**Identifying a crystal with a prescribed minimum direct gap among films that contain nitrogen**

Among 10 films that contain nitrogen, one with a minimum direct gap of 2.99 eV within 0.09 eV is sought. Candidates are calculated one after the other with HSE06 using the unnamed plane-wave code. The following table lists the mean nearest-neighbour distance of the candidates, taken from earlier calculations.

```
candidate,crystal structure,film,mean nearest-neighbour distance (Å)
CdGeN2(010),Pna2_1,6.9 Å,1.90
Zn2GaNO2(100),Cmc2_1,9.6 Å,1.91
CdSiN2(010),Pna2_1,16.7 Å,1.85
Hf2CN4(11-20),P-3m1,8.8 Å,1.70
CdCN2(11-20),R-3m,5.3 Å,1.47
Ba3ZnN2O(110),P4/mmm,14.4 Å,2.27
Ca2PN3(001),Cmce,11.2 Å,1.88
SrN6(010),Fddd,5.7 Å,1.37
Ba2ZnAsN(010),P2_1/m,6.2 Å,2.23
La2SeNF(110),C2/m,11.4 Å,2.45
```

Earlier results for films that contain nitrogen show that those with a larger mean nearest-neighbour distance mostly have a smaller minimum direct gap. This tendency guides the choice of candidates here. Starting with CdCN2(11-20), the calculated minimum direct gap is 3.33 eV. To lower the result, a candidate with a larger mean nearest-neighbour distance is selected, namely Hf2CN4(11-20) (1.70 Å). It yields 3.11 eV. The straight line defined by the last two results reaches the target at a mean nearest-neighbour distance of approximately 1.83 Å. The next calculation is therefore made for CdSiN2(010), whose mean nearest-neighbour distance of 1.85 Å is closest, and gives 3.01 eV. For CdSiN2(010), the result of 3.01 eV meets the target of 2.99 eV, so the search concludes after three runs.